# Finding the biaxial strain in the (111) plane that gives K2SiF6 (Fm-3m) the wanted strain normal to the plane

I looked for the biaxial strain in the (111) plane at which K2SiF6 (Fm-3m) has a strain normal to the plane of −0.537 %, allowing 0.080 % either way, using LDA in CP2K 2026.2. Only the settings -1, -0.5, +0.5 and +1 % can be run, and no values in between.

I began at +1 %, which gave −0.805 %. With the result too low, I relied on the fact that a crystal that is stretched in a plane usually gets thinner across it. That points towards +0.5 %, which gave −0.389 %. No setting meets the requirement. The target of −0.537 % lies between the results for +0.5 % and +1 %, which are neighbouring settings, but neither result is within the tolerance. The closer of the two is +0.5 %, with −0.389 %. A straight line between the two results reaches −0.537 % at about +0.68 %.